Goal: find the thickness of a film with (11-20) faces at which the band gap of ZnCdSe2 (R3m) reaches 1.676 eV, within 0.030 eV. Calculated with PBEsol in the unnamed code. Settings are limited to 4.1, 6.2, 8.3 and 10.3 Å. Other values cannot be run.

Run 1, at 8.3 Å, gives 1.583 eV. Too low. Probe at 10.3 Å to find the direction. It gives 1.437 eV.

Direction was wrong. Other side, 4.1 Å, gives 2.115 eV. Target lies between the results at 4.1 Å and 8.3 Å. Next: 6.2 Å, in between. It gives 1.659 eV. This is within the tolerance of the target. The search ends.